Screening crystals that contain scandium for a target density of states near the Fermi level

Among 12 crystals that contain scandium, the one with a density of states near the Fermi level of 1.988 states/eV per atom, within 0.070 states/eV per atom, was sought by calculating one candidate after another with PBE in CP2K 2026.2.

The table below lists the volume per atom of each candidate, as known from earlier calculations.

| candidate | volume per atom (Å³) |
|---|---|
| ScC (rock salt) | 12.80 |
| ScAl2P3 (P-6m2) | 17.17 |
| ScAl3 (Cu3Au type) | 17.29 |
| Sc2Cu3Ru3C2 (P4mm) | 13.40 |
| SrSc2NbO6 (R32) | 13.14 |
| ScHf (Cmmm) | 23.34 |
| ScZn2Au (Heusler) | 16.55 |
| Sc4HgPb (P-6m2) | 23.28 |
| La2Sc2SiSn (I4mm) | 27.76 |
| ScAg2 (I4/mmm) | 18.96 |
| Ba6LiSc (P-6m2) | 51.07 |
| ScGe (Cmcm) | 19.31 |

Since earlier results for crystals that contain scandium mostly pair a larger volume per atom with a higher density of states near the Fermi level, candidates were chosen with this in mind. The search begins with ScGe, which gives a density of states near the Fermi level of 0.513 states/eV per atom. Being too low, the result leads to La2Sc2SiSn, a candidate with a larger volume per atom of 27.76 Å³. Its calculation gives 1.404 states/eV per atom. To raise the value, the search moves to a larger volume per atom and takes Ba6LiSc (51.07 Å³), which gives 1.998 states/eV per atom. This crystal meets the target within the tolerance and ends the search.